The minimum direct gap of YSc4Al2N7 (Cm) was to be brought to 1.602 eV, within 0.004 eV, by choosing the strain along [001] under uniaxial stress. Each run used r2SCAN in VASP. Runs were possible only at -3, -2, -1 and 0 %.

The first run, at 0 %, gave 1.561 eV. The search opened at an extreme setting. The value there was under the target, so the next run moved inward to −2 %, which yielded 1.600 eV. This was within the tolerance, and the search for 1.602 eV ended after two runs.